Which of 15 crystals that contain sulfur has an effective electron mass of 0.54 mₑ, within 0.02 mₑ? The effective electron mass is calculated for one candidate at a time with mBJ in VASP. All structures used here had previously been relaxed with HSE06.

The candidates and their band gap, as found in earlier calculations, are as follows.

```
candidate       structure  band gap (eV)
GeS2             P4_12_12          2.774
SnSeS                  Pc          2.486
GaCd2AuS4           I-42m          1.488
GeSnS4                I-4          3.197
Ga4SiGeS2             I-4          1.885
Al2CuAuS4             I-4          1.892
CdS                  P3m1          2.606
LiAl2AgS4             I-4          3.753
Cd6SeS5             P-62m          1.880
Be2Cd3Se4S          I-4m2          2.158
CdS           zinc blende          2.596
GaInCu2S4           I-42m          0.884
Mg4GaInAg2S8         Amm2          3.013
SnS2                I-42d          2.982
ZnS                  P3m1          3.666
```

Earlier results for crystals that contain sulfur show that those with a larger band gap mostly have a larger effective electron mass. This guides the choice of the next candidate.

The search starts with Al2CuAuS4, whose effective electron mass comes out as 0.27 mₑ. The value falls short of the target. Next is SnS2, which has a larger band gap (2.982 eV), and it gives 0.61 mₑ. A linear estimate places the target at a band gap of about 2.758 eV. The nearest candidate still available is GeS2, with 2.774 eV, and its result is 0.82 mₑ. Contrary to the rule of thumb, GeS2 took the value further from the target. The band gap is evidently not the only factor, and the search goes on. To bring the value down, a crystal with a smaller band gap is chosen: Be2Cd3Se4S, at 2.158 eV. It gives 0.22 mₑ. By a linear estimate from the last two results, the target lies near a band gap of 2.487 eV. The closest remaining candidate is SnSeS (2.486 eV), which gives 0.53 mₑ. At 0.53 mₑ, SnSeS meets the target, and the search is complete after five runs.